Calculations with PET-OMAD-S in UPET are used to find, among 13 crystals of space group R3m, one with an elastic constant C44 of 110.10 GPa within 7.00 GPa. Each calculation treats a single candidate.

The volume per atom of each candidate is known from earlier calculations and is listed in the following table.

| candidate | volume per atom (Å³) |
|---|---|
| HfTi3WC5 | 10.39 |
| GePb2C2 | 18.36 |
| HgSiN2 | 12.23 |
| Zn2SeS | 20.75 |
| AlGaBiAs | 27.22 |
| Cd2PCl | 27.27 |
| MgZn4S5 | 19.86 |
| CdGeSbP | 26.59 |
| InCdPS | 25.13 |
| TaVMo2C4 | 10.03 |
| B4Sb2AsP | 15.13 |
| In7Sb5As2 | 32.74 |
| TaMoCN | 10.54 |

Among crystals of space group R3m, a larger volume per atom has mostly gone with a lower elastic constant C44 in earlier results, and the choice is made accordingly.

1. For InCdPS, the first candidate, the calculation gives 20.79 GPa.
2. The value lies below the target. Choosing a smaller volume per atom, the next candidate is B4Sb2AsP at 15.13 Å³, giving 77.72 GPa.
3. This is too low, so a crystal with a smaller volume per atom is taken next: TaMoCN, with a volume per atom of 10.54 Å³. It gives 111.23 GPa.

The crystal sought has thereby been found, after three runs in total.